The search ran over 8 films that contain titanium, looking for a work function of 3.627 eV within 0.050 eV. Candidates were calculated one after another with PBEsol in VASP. Here is the mean nearest-neighbour distance for each candidate, as known from earlier calculations.

<table>
<tr><th>candidate</th><th>crystal structure</th><th>film</th><th>mean nearest-neighbour distance (Å)</th></tr>
<tr><td>Ti2SiGe(010)</td><td>P-6m2</td><td>7.0 Å</td><td>2.442</td></tr>
<tr><td>Ti3O5(001)</td><td>Cmcm</td><td>14.9 Å</td><td>1.898</td></tr>
<tr><td>Sc3Ti2N5(001)</td><td>–</td><td>11 Å, Ti at the surface</td><td>2.084</td></tr>
<tr><td>Ti2Al3Ir3(111)</td><td>–</td><td>9 Å, Ir at the surface</td><td>2.571</td></tr>
<tr><td>TiAl3NiPt(010)</td><td>Amm2</td><td>7.8 Å</td><td>2.582</td></tr>
<tr><td>TiNb3CN3(11-20)</td><td>R3m</td><td>6.2 Å</td><td>2.034</td></tr>
<tr><td>TiC(001)</td><td>rock salt</td><td>8.6 Å</td><td>2.105</td></tr>
<tr><td>TiPdSi2(010)</td><td>P2_1/m</td><td>7.0 Å</td><td>2.414</td></tr>
</table>

Earlier work on films that contain titanium had shown that a larger mean nearest-neighbour distance mostly meant a larger work function, so we chose accordingly.

1. The search began with TiAl3NiPt(010), at 4.452 eV.
2. The value was too high. Next came TiC(001), a crystal with a smaller mean nearest-neighbour distance (2.105 Å), and it gave 4.511 eV.
3. TiC(001) broke the rule of thumb and moved away from the target, so more than mean nearest-neighbour distance was at play. The search went on. Since the result was above the target, we moved to a smaller mean nearest-neighbour distance and took Ti3O5(001) (1.898 Å), which gave 3.219 eV.
4. The linear estimate from the last two results gave a mean nearest-neighbour distance of about 1.963 Å for the target. Nearest among the rest was TiNb3CN3(11-20), at 2.034 Å, with a result of 3.659 eV.

That result met the target, and we were done after four runs.